Search among crystals that contain zinc for a crystal with the wanted minimum direct gap

We search 11 crystals that contain zinc for a minimum direct gap of 0.721 eV, within 0.070 eV, running LDA in CP2K 2026.2 on a single candidate at each step.

The following table lists the volume per atom for each candidate, taken from earlier calculations.

| candidate | structure | volume per atom (Å³) |
|---|---|---|
| ZnPbTeSe | R3m | 31.848 |
| ZrZnO3 | R3c | 11.303 |
| Ca2ZnN2 | I4/mmm | 15.244 |
| ZnSn3O4 | Pmm2 | 16.650 |
| ZnCdTe2 | P3m1 | 30.356 |
| MgZnO2 | Pmn2_1 | 11.639 |
| MgZn3C4N8 | R-3m | 10.302 |
| MgZnSeS | R3m | 22.154 |
| MgZnO2 | P-4m2 | 11.626 |
| ZnHgS2 | P6_3mc | 21.538 |
| ZnCd3Te4 | P-4m2 | 31.918 |

Among crystals that contain zinc, a larger volume per atom mostly goes with a smaller minimum direct gap, according to earlier results. The search uses this to choose among the candidates.

The search begins with MgZn3C4N8. Its minimum direct gap comes out at 2.570 eV. The result lies above the target. We move to a larger volume per atom and take ZnCdTe2 (30.356 Å³), which yields 0.768 eV. That identifies the crystal in question, which ends the search after two runs.